Screening crystals of space group Imm2 that contain oxygen for a target value of the density

From 15 crystals of space group Imm2 that contain oxygen, a crystal is to be identified whose density is 4.3 g/cm³, within 0.1 g/cm³. The density is obtained one candidate at a time from SevenNet-0 calculations in SevenNet.

The table below lists the mean atomic mass of each candidate, which is already known.

```
candidate  mean atomic mass (u)
LaLuAl2O6                 46.38
SrSc2HfO6                 45.20
BaZrAl2O6                 37.85
CuSiO3                    27.93
ZrAl2PbO6                 44.84
MgZn3O4                   35.56
Hf2TiVO8                  48.65
TiNbO4                    34.13
ScSn2BiO6                 58.73
CaZrAl2O6                 28.13
SrZrAl2O6                 32.88
MgZrAl2O6                 26.55
BaHfAl2O6                 46.58
Mg2Zn3O5                  32.47
BaRu2PbO6                 64.27
```

Since earlier results for crystals of space group Imm2 that contain oxygen show that a higher mean atomic mass mostly accompanies a higher density, this relation serves as a guide in choosing among the candidates.

The first crystal calculated is SrSc2HfO6, with a result of 5.8 g/cm³. To lower the result, the search moves to a lower mean atomic mass: Mg2Zn3O5, with 32.47 u, gives 4.4 g/cm³. As this agrees with the target value of 4.3 g/cm³ within the tolerance, this crystal is the one sought.